This section describes a search for the biaxial strain in the (001) plane that brings the in-plane stress of Ni4SiGe3 (Pm) to 2.5 GPa, within 0.5 GPa. All runs use PBE in VASP. Calculations are available only at the following settings: -2, -1, +1 and +2 %.

Starting at +2 %, the value obtained is 4.3 GPa. With the value too high, the relation that more stretching needs more tensile stress determines the side on which to continue. The run at -1 % returns -2.6 GPa. Fitting a straight line to the two most recent runs gives an estimate of about +1.2 %. The nearest setting that can be used is +1 %, where the result is 2.4 GPa. This is sufficiently close to 2.5 GPa, and the search concludes at this point.

For reference, all runs described above are summarised below in chronological order.

| strain (%) | in-plane stress (GPa) |
|---|---|
| 2 | 4.3 |
| -1 | -2.6 |
| 1 | 2.4 |